We seek, among 11 crystals that contain barium, a crystal whose elastic constant C11 equals 243.2 GPa to within 9.0 GPa. Each candidate is computed in turn with SevenNet-l3i5 in SevenNet.

From earlier calculations, the formation energy of every candidate is already known and is given in the following table.

```
candidate   structure  formation energy (eV/atom)
BaHf2SnO6      P4/mmm                      −2.899
BaAlGaO3F2      P-62c                      −2.898
BaCaAs         I4/mmm                      −0.787
Ba2HfPbO6      P4/mmm                      −2.532
BaTiO3            R3m                      −3.094
Ba3MgP2O       P4/mmm                      −1.265
Ba3ZnP2O       P4/mmm                      −1.289
BaSrTiSnO6     P4/mmm                      −2.645
Ba3HfSn2O9      P-3m1                      −2.599
BaZr2PbO6      P4/mmm                      −2.800
BaSr2Hf3O9      P-3m1                      −3.371
```

The choice of candidates relies on a trend from earlier results for crystals that contain barium: a higher formation energy mostly goes with a lower elastic constant C11.

1. We begin with Ba3ZnP2O, obtaining 52.3 GPa.
2. Since the value is too low, BaZr2PbO6 is tried next, having a lower formation energy of −2.800 eV/atom. It yields 283.7 GPa.
3. From a straight line through the two latest points, the target lies near a formation energy of −2.536 eV/atom. We calculate Ba2HfPbO6, at −2.532 eV/atom, and obtain 247.3 GPa.

The result matches the target of 243.2 GPa, so this crystal is the one sought.